**Determination of the pressure that sets the lattice parameter c of Zn2InCuSe4 (I-42m)**

Question: at which pressure does the lattice parameter c of Zn2InCuSe4 (I-42m) reach 11.542 Å, within 0.006 Å? Calculations with PBE in VASP 6.6.1 are used to answer it. For this search, runs are limited to 0, 0.5, 1, 1.5 and 2 GPa.

The search starts at 0 GPa, which gives 11.641 Å. The current value is too high. Since pressure usually shortens the lattice parameters, the next run moves to 1 GPa, which gives 11.574 Å. The last two runs define a straight line that meets the target at about 1.48 GPa. At 1.5 GPa, the nearest setting available, the result is 11.543 Å. With this result inside the tolerance of the target, the search is complete.